**Finding the share of Al replaced by Sc that gives Al4GaInN6 (Cm) a chosen band gap**

The question here is at which share of Al replaced by Sc the band gap of Al4GaInN6 (Cm) reaches 3.078 eV, within 0.008 eV. We answer it with LAK calculations in VASP 6.6.1. The crystal structures were relaxed beforehand with PBEsol, and these calculations start from those structures. The settings we can run are 0, 25, 50, 75 and 100 %, and those are the only ones available to us.

A first run at 0 % gives 3.178 eV. Since the first run sat at one end of the range and its value was already too high, there is only one direction left to go. So we move to 25 %, which gives 3.100 eV. Closer, but not there yet. Going further, to 50 %, gives 3.079 eV. That is within the tolerance of the target, so the search ends here.